For Si3N4 (P6_3/m), we vary the share of Si replaced by Ge until the band gap matches 4.2 eV within 0.1 eV. All runs use PBEsol in VASP. The available settings are limited to 0, 33.3, 50, 83.3 and 100 %.

We start at 50 % and obtain 3.3 eV. The result lies below the target, so we probe 100 % to see which way the value moves. This run gives 2.1 eV. The last two runs define a straight line that meets the target at about 12 %. We therefore calculate at 0 %, the nearest option, which gives 4.2 eV. This value is within the tolerance, which ends the search.